We want the biaxial strain in the (0001) plane at which Si5Sn (P3m1) has a mean nearest-neighbour distance of 2.3986 Å. A deviation of up to 0.0010 Å is acceptable. The calculations use PBEsol in GPAW 26.7.0. Runs are available only at -2.4, -1.2, 0, +1.2 and +2.4 %.

At -2.4 %, the first run yields 2.3738 Å. At this point the value is too low. A known fact helps here: stretching a crystal usually moves its atoms apart. It points the search toward -1.2 %. The value for -1.2 % is 2.3787 Å. The last two runs define a straight line. That line hits the target at roughly +3.7 %. The run at +2.4 %, the nearest setting, gives 2.3993 Å. The target was 2.3986 Å. This result lies within the tolerance, so we stop after three runs.